The aim is to find, among 11 crystals that contain gallium, one with a band gap of 0.7 eV to within 0.1 eV. Candidates are calculated one after another using r2SCAN in VASP. Before these calculations, all structures had been relaxed using PBE. Listed below is the mean atomic mass of each candidate, known before the search.

\begin{tabular}{lrr}
\hline
candidate & structure & mean atomic mass (u) \\
\hline
GaInCu2O4 & P-6m2 & 47.0 \\
GaAlN2 & P-4m2 & 31.2 \\
LaScGaN3 & P3m1 & 49.3 \\
AlGa2B2P5 & R3m & 34.3 \\
Ga6As5P & P3m1 & 68.7 \\
Sc2Ta2Al3GaSi4 & C2 & 59.6 \\
Ga2SbN & R3m & 68.8 \\
Al2GaIn2N5 & R3m & 42.3 \\
Ga4InSb3As2 & R3m & 90.9 \\
GaPb6Bi & R-3m & 190.2 \\
AlGa6Sb7 & R3m & 92.7 \\
\hline
\end{tabular}

Guided by earlier results for crystals that contain gallium, in which a higher mean atomic mass mostly came with a smaller band gap, the search picks its candidates accordingly. As a starting point, AlGa6Sb7 is calculated, giving a band gap of 0.2 eV. The value is below the target. Moving to a lower mean atomic mass, the search turns to Ga6As5P (68.7 u), which gives 0.8 eV. With this value inside the tolerance, the search is complete after two runs.